# Finding a crystal with the right longitudinal speed of sound among crystals that contain carbon

The task is to find, among 12 crystals that contain carbon, a crystal with a longitudinal speed of sound of 7.986 km/s, to within 0.070 km/s, calculating one candidate at a time with PET-OMat-S in UPET 0.3.1. Each candidate's mean atomic mass is already available, as listed here:

```
candidate          mean atomic mass (u)
ZrSi5SnC5 (P3)                    34.20
Si4GePb2C5 (Cm)                   54.95
Nb3VWC5 (R3m)                     57.36
TiAlC2 (R-3m)                     24.72
TaSiC2 (Pm)                       58.26
Ta4NbC4 (I4/m)                    96.08
Nb4MoCN4 (R3m)                    53.56
SiGe2Sn3C2 (Cmm2)                 69.19
Al8Ge3C3 (C2/m)                   33.56
Ta5VC3N3 (Imm2)                   86.15
Si6SnC (R3m)                      37.40
TiC (zinc blende)                 29.94
```

So, going by earlier results for crystals that contain carbon, a higher mean atomic mass mostly means a lower longitudinal speed of sound, and that is how the candidate is chosen.

First up is TaSiC2, which gives 6.110 km/s. The value is too low. The next choice is therefore TiAlC2, which has a lower mean atomic mass of 24.72 u, and its result is 8.969 km/s. Drawing a straight line through the last two points, the target should sit near a mean atomic mass of 36.25 u. The closest remaining candidate is Si6SnC, at 37.40 u, which gives 6.966 km/s. Following a straight line through the last two results lands at a mean atomic mass near 30.94 u. TiC, at 29.94 u, is the nearest remaining match, and it gives 7.778 km/s. So here is where the search ends up. Going by the results so far and the rule we used to steer it, the crystal we want should have its mean atomic mass somewhere between 24.72 u and 29.94 u, but none of the untried candidates falls in that window. After four runs, the closest we got was the value of TiC, at 7.778 km/s.